**Search for a target Debye temperature in a set of crystals that contain niobium**

The aim is to find, among 17 crystals that contain niobium, a crystal whose Debye temperature is 547.0 K to within 10.0 K. Candidates are calculated one after another using SevenNet-0 in SevenNet 0.13.0. Each candidate is listed below together with its known mean atomic mass.

| candidate | structure | mean atomic mass (u) |
|---|---|---|
| Nb2WCN2 | P3m1 | 68.3 |
| Nb2CN | Imm2 | 53.0 |
| ZrHf2NbO8 | P-42m | 55.8 |
| Hf2Ti2NbC3N2 | Imm2 | 61.0 |
| NbMnFe4 | P6_3mc | 61.9 |
| Na2NbSbO6 | R-3 | 35.7 |
| TaNbC | P3m1 | 95.3 |
| Hf2Ti2NbC2N3 | Imm2 | 61.2 |
| K2TaNbO6 | P4/mmm | 44.8 |
| Ba2Nb3PbO9 | P4/mmm | 60.3 |
| Ca2TiNbO6 | Pmm2 | 31.7 |
| TaNbP2 | Pmm2 | 84.0 |
| NbAlRu2 | P4/mmm | 80.5 |
| Ba2NbO4 | I4/mmm | 61.7 |
| TaNbO4 | Pmn2_1 | 56.3 |
| TaNb5C3N3 | P-62m | 60.3 |
| BaSrNb2O6 | P4/mmm | 50.7 |

Previous calculations on crystals that contain niobium show that a lower Debye temperature is mostly found together with a higher mean atomic mass. The next candidate is chosen with this in mind.

For the first candidate, Nb2WCN2, the Debye temperature comes out as 511.3 K. The result is too low, so a crystal with a lower mean atomic mass is taken next: NbMnFe4, with a mean atomic mass of 61.9 u. It gives 371.6 K. Against expectation, NbMnFe4 gives a value further from the target. Mean atomic mass evidently does not decide the outcome alone, and the search proceeds. Since the value falls short of the target, the next candidate has a lower mean atomic mass. This is Na2NbSbO6 (35.7 u), which yields 551.7 K. This is the crystal that was sought, and the search ends here.